## Finding the pressure that gives Hf3TiO8 (P-4m2) a target volume per atom

For Hf3TiO8 (P-4m2), the volume per atom should come to 10.511 Å³, within 0.040 Å³. Calculations with PET-OMat-S in UPET 0.3.1 determine the pressure needed. Calculations are available only at the following settings: 0, 4, 8, 12 and 16 GPa.

At 0 GPa, the result is 10.989 Å³.

The value so far is too high. Since pressure lowers the volume per atom, the next run moves to 4 GPa, which gives 10.739 Å³.

A straight line through the last two runs reaches the target at about 7.6 GPa. The nearest available setting is 8 GPa, which gives 10.525 Å³.

That falls within the tolerance, which ends the search. It took three runs in total.